To determine at which share of Te replaced by Se the density of TiSn3Te4S4 (C2/m) comes to 5.05 g/cm³ (within 0.02 g/cm³), we performed a series of PBEsol calculations with VASP 6.6.1. Runs can be carried out only at 0, 25, 50, 75 and 100 %, with no intermediate settings.

The first run, at 100 %, gives 4.91 g/cm³.

With the first run placed at one end of the range of settings and its result too low, all remaining candidates lie on a single side. Among them, 75 % comes next, and it gives 5.05 g/cm³.

This value is within the tolerance, so the search ends after two runs.